In search of the right biaxial strain in the (10-10) plane: the volume per atom of HgSe (P3_121)

Using r2SCAN+D3(BJ) in VASP 6.6.1, I looked for the biaxial strain in the (10-10) plane at which the volume per atom of HgSe (P3_121) equals 26.8 Å³ to within 0.1 Å³. Only the following settings could be computed: 0, +1.5, +3 and +4.5 %.

My first run, at 0 %, gives 26.4 Å³. So far the value was too low. It is well established that stretching a crystal usually gives it more volume, so the next setting to try was +3 %, and it gave 27.3 Å³. The linear estimate from the last two runs is about +1.3 %. The nearest setting I can use is +1.5 %, which gives 26.9 Å³. That result lies within the tolerance, so three runs were all it took.